## In search of the right pressure: the effective electron mass of ZrTiO4 (R-3m)

My question here is simple: what pressure brings the effective electron mass of ZrTiO4 (R-3m) to 1.491 mₑ, give or take 0.020 mₑ? To find out, I ran PBEsol calculations in VASP 6.6.1. The settings available to me were limited to 0, 5, 10 and 20 GPa.

My first run, at 0 GPa, gives 1.599 mₑ. At the edge of the available range, the first setting gives a value above the target. The search is thus restricted to one side. Setting 5 GPa is tried next and yields 1.498 mₑ. This falls within the tolerance, and I stopped there.